# Step by step: matching a target volume per atom among crystals of two elements

Which of these 10 crystals of two elements has a volume per atom of 10.16 Å³, to within 0.60 Å³? To find out, we calculate the volume per atom for one candidate at a time, using PET-OMat-S in UPET. Before we start, it helps to look at the known mean atomic mass of each candidate, listed below.

```
candidate          mean atomic mass (u)
Fe2Ni (I4/mmm)                     56.8
V2Se5 (Pbam)                       71.0
CoSn (CsCl type)                   88.8
BaSi2 (CdI2 type)                  64.5
ZnTe (wurtzite)                    96.5
CoCu3 (Pmm2)                       62.4
Ta2B (Pbcn)                       124.2
Fe2P (P-62m)                       47.6
MoB (I4_1/amd)                     53.4
Au2S (Pn-3m)                      142.0
```

Among crystals of two elements, a higher mean atomic mass mostly goes together with a larger volume per atom, as earlier results show. This gives us a useful hint for choosing the next candidate.

1. First we take V2Se5, for which the volume per atom is 23.86 Å³.
2. Since the value exceeds the target, the next candidate should have a lower mean atomic mass. The calculation for MoB, whose mean atomic mass is 53.4 u, gives 10.38 Å³.

This falls within the tolerance, so the search is complete after two runs, and this crystal is our answer.